Which of 12 crystals that contain lanthanum has a formation energy of −0.661 eV/atom, within 0.100 eV/atom? The formation energy is calculated with PBE in VASP, one candidate at a time.

Previous work has computed the volume per atom for each candidate. The table collects these values.

```
candidate,structure,volume per atom (Å³)
La3Ga9Ni2,Immm,19.51
La5Ga2Co3,I2_13,23.27
La3Co2Rh6B6,Fmmm,13.55
La3Ti2AlO9,P-3m1,11.96
LaNd,R-3m,35.50
La4N2O3,Pnnm,17.72
LaZn4Cr,P-62m,19.06
KLaHfTiO6,F-43m,13.07
La8MnGa3,P6_3mc,29.46
La3Mn3Sb4,Fdd2,25.50
La3YMn4Ge4,P4mm,21.57
La3Ga2Ni2,Pbcm,22.56
```

For crystals that contain lanthanum, the volume per atom and the formation energy tend to rise together. Earlier results show that a larger volume per atom mostly means a higher formation energy. The search follows that hint.

The search opens with La3Ti2AlO9. Its formation energy is −3.213 eV/atom. The result is too low. The next pick is La3Mn3Sb4, with a larger volume per atom of 25.50 Å³. It returns −0.513 eV/atom. Drawing a straight line through the last two results suggests a volume per atom of about 24.76 Å³. Next is La5Ga2Co3, which comes nearest with 23.27 Å³. It returns −0.316 eV/atom. With La5Ga2Co3, the value went the wrong way. The volume per atom clearly does not tell the whole story. We continue. Since the result is above the target, a crystal with a smaller volume per atom is chosen next. This is La3YMn4Ge4, whose volume per atom is 21.57 Å³, and its result is −0.495 eV/atom. By a linear estimate, the target sits at a volume per atom of about 19.99 Å³. The best match left is La3Ga9Ni2, whose volume per atom is 19.51 Å³. The calculation gives −0.561 eV/atom. The result falls within the tolerance. This is the crystal the search set out to find.